r2SCAN calculations in VASP 6.6.1 are used to find the biaxial strain in the (010) plane at which the in-plane stress of WGeO4 (Pnna) equals −2.018 GPa to within 0.200 GPa. Runs are available at -1, -0.5, +0.5 and +1 % and at no other settings.

Starting at −0.5 %, we get a result of −1.002 GPa. The value obtained so far is too high. Since more stretching needs more tensile stress, the next run uses −1 %, which gives −2.060 GPa.

With this result inside the tolerance, we stop after two runs. By interpolation between the runs, exactly −2.018 GPa would fall at roughly −0.980 %.